I want to find the biaxial strain in the (001) plane at which Si4SnC5 (Imm2) has a mean nearest-neighbour distance of 1.923 Å, within 0.001 Å. For this I use GFN1-xTB in tblite. Keep in mind that the only settings I am able to compute are -4.5, -3, -1.5 and 0 %.

My first calculation is at -3 %. It gives 1.904 Å. So far the result is too low, and I know that stretching a crystal usually moves its atoms apart. That points me to 0 %. It gives 1.923 Å. That is within the tolerance, so I stop here.